The aim was to find, among 14 crystals with the hcp structure, a crystal whose product of resistivity and mean free path is 3.875 ×10⁻¹⁶ Ω m² to within 0.300 ×10⁻¹⁶ Ω m². Each candidate was calculated separately using PBE in VASP.

The table below gives the volume per atom of the candidates, taken from earlier calculations.

| candidate | volume per atom (Å³) |
|---|---|
| Rh | 14.1 |
| Tl | 31.5 |
| Sc | 24.6 |
| Ir | 14.6 |
| Li | 20.2 |
| Y | 32.8 |
| Ru | 13.8 |
| Lu | 29.2 |
| Ti | 17.3 |
| La | 37.7 |
| Sn | 27.7 |
| Na | 36.6 |
| Tc | 14.4 |
| Al | 16.6 |

Among crystals with the hcp structure, a larger volume per atom has generally gone together with a larger product of resistivity and mean free path in earlier results. The selection here is guided accordingly.

The calculation for Y, the first candidate, gives 10.382 ×10⁻¹⁶ Ω m². Since the result is above the target, I chose a crystal with a smaller volume per atom, namely Al (16.6 Å³), which gave 4.727 ×10⁻¹⁶ Ω m². Draw a straight line through the last two points. It reaches the target at a volume per atom of roughly 14.2 Å³. Rh, at 14.1 Å³, is the closest match left. It gives 3.757 ×10⁻¹⁶ Ω m². The result agrees with 3.875 ×10⁻¹⁶ Ω m², which identifies this crystal as the one sought.